Finding a crystal with a set band gap among crystals that contain silver

This part of the report searches 8 crystals that contain silver for one with a band gap of 0.23 eV, within 0.02 eV, and the band gap of each candidate is calculated in turn with WC in SIESTA 5.4.2. The crystal structures used here had already been relaxed with HSE06 before these calculations were carried out. Since the mean atomic mass is already available for every candidate, it is given in the following table.

```
candidate   structure  mean atomic mass (u)
GaAgO2           R-3m                 52.40
InAgO2           R-3m                 63.67
GaInAg2O4        P2/c                 58.03
GaAgTe2         I-42d                108.20
GaInAg2O4        P2/m                 58.03
AlInAg2Se4        I-4                 84.18
InAgSe2         I-42d                 95.16
Ag2SO3         P2_1/c                 49.30
```

Previous results for crystals that contain silver reveal a tendency for a higher mean atomic mass to accompany a smaller band gap, and the candidates were chosen with this in mind.

I started with GaInAg2O4 (P2/m), and its band gap comes out as 0.32 eV.

Because the last result is too high, InAgO2 was taken next, as its mean atomic mass of 63.67 u is higher, and the calculation gives 0.24 eV.

This is close enough to the target of 0.23 eV, so this crystal is the one that was sought, found after two runs.